**Search over pressure for a target band gap of Si5GeN8 (I-4)**

Calculations with PBEsol, performed in VASP, were used to establish at which pressure the band gap of Si5GeN8 (I-4) came to 3.77 eV within a tolerance of 0.01 eV. Only the settings 0, 4, 8 and 12 GPa were accessible to the calculations.

A first calculation was carried out at 0 GPa and gave 3.57 eV. Because the opening run sat at an extreme of the range and its result fell short of the target, the search continued from the one side left open. Setting 4 GPa was tried next and yielded 3.64 eV.

A straight line through the last two results reached the target at about 11.4 GPa. The nearest available setting was 12 GPa, which gave 3.77 eV. This met the target of 3.77 eV within the tolerance, and no further runs were made.